The question is at which biaxial strain in the (0001) plane the density of states near the Fermi level of BaVSe3 (P6_3/mmc) reaches 0.82 states/eV per atom, within 0.01 states/eV per atom. I answered it with calculations using PBEsol in VASP 6.6.1. Before these runs, all structures were relaxed with PBE. The available runs are at -1, 0, +1 and +2 %, and computing at any other setting was not possible.

The first run, at 0 %, gives 0.79 states/eV per atom. The result falls short, but one point can't tell which way to move. At +2 %, the second run gives 0.84 states/eV per atom.

Linearly, the last two runs point to about +1.2 %. I used +1 %, the nearest setting, and got 0.82 states/eV per atom. That matches 0.82 states/eV per atom within tolerance, so the search is done.

All runs in one place, in the order they were done:

| strain (%) | DOS within 0.2 eV of the Fermi level (states/eV per atom) |
|---|---|
| 0 | 0.79 |
| 2 | 0.84 |
| 1 | 0.82 |